### MoSe2 (P6_3/mmc): biaxial strain in the (11-20) plane required for a given minimum direct gap

This report covers a search for the biaxial strain in the (11-20) plane that gives MoSe2 (P6_3/mmc) a minimum direct gap of 1.94 eV within 0.01 eV, based on HSE06+D3 calculations in VASP. Calculations are restricted to the settings -3, -1.5, 0, +1.5 and +3 %.

At +3 %, the first calculation yields 1.81 eV.

Setting +1.5 % was chosen next. The first run, at the end of the available range, had given a value below the target, which leaves only settings on one side. The run with +1.5 % gives 1.88 eV.

By a linear estimate the target lies at about +0.2 %. The nearest setting, 0 %, is run next and gives 1.94 eV.

This agrees with the target within tolerance, which ends the search.